For CaSiO3 (cubic perovskite), the mean nearest-neighbour distance is to be brought to 1.943 Å, within 0.001 Å, by choice of strain along [001] under uniaxial stress. Each run is a calculation with PET-OMat-S in UPET. Admissible settings: -4.5, -3, -1.5 and 0 %. No intermediate values can be computed.

A first calculation at −4.5 % returns 1.925 Å.
The current result is too low. It is known that stretching a crystal usually moves its atoms apart. The search therefore moves to −3 %, which yields 1.934 Å.
From the last two runs, a straight line puts the target near −1.5 %. Taking the closest setting, −1.5 %, gives 1.943 Å.
This meets the target 1.943 Å within the tolerance. The search ends, having taken three runs.

The runs described above are listed below in the order in which they were made.

| strain (%) | mean nearest-neighbour distance (Å) |
|---|---|
| −4.5 | 1.925 |
| −3 | 1.934 |
| −1.5 | 1.943 |